### Picking from crystals that contain lanthanum by formation energy

Goal: which of 12 crystals that contain lanthanum has a formation energy of -0.52 eV/atom, within 0.10 eV/atom? Formation energy calculated one candidate at a time, with PBEsol in VASP 6.6.1. Mean nearest-neighbour distance of the candidates, from earlier calculations:

\begin{tabular}{lrr}
\hline
candidate & structure & mean nearest-neighbour distance (Å) \\
\hline
La2FeO4 & Fmmm & 2.1276 \\
LaAl2BiO6 & R32 & 2.0071 \\
La2Mg3Cd5 & Amm2 & 2.8944 \\
LaScAl4Bi2O12 & P-42m & 1.9827 \\
K3LaCl6 & Fm-3m & 3.0043 \\
LaSc2FeO6 & R3 & 2.0596 \\
LaLuYScO6 & R3 & 2.1651 \\
LaSeO & Cmce & 2.3948 \\
LaY & WC type & 3.5693 \\
LaYSn6 & Fm-3m & 3.3167 \\
KLaZr2O6 & Amm2 & 2.1801 \\
LaScAl2O6 & I-42m & 1.9714 \\
\hline
\end{tabular}

We pick using a trend seen before in crystals that contain lanthanum. Those with a larger mean nearest-neighbour distance mostly have a higher formation energy. The trend is not assumed beyond crystals that contain lanthanum.

1. First calculation, LaScAl4Bi2O12: -2.74 eV/atom.
2. Under target, so larger mean nearest-neighbour distance next. Candidate K3LaCl6, mean nearest-neighbour distance 3.0043 Å. Result: -2.08 eV/atom.
3. Too low a result points to a larger mean nearest-neighbour distance, and LaY, at 3.5693 Å, is calculated next, yielding 0.05 eV/atom.
4. Linear estimate for mean nearest-neighbour distance: 3.4181 Å. LaYSn6 is closest among those left, with 3.3167 Å. Value -0.58 eV/atom.

That matches the target of -0.52 eV/atom. This is the crystal we looked for.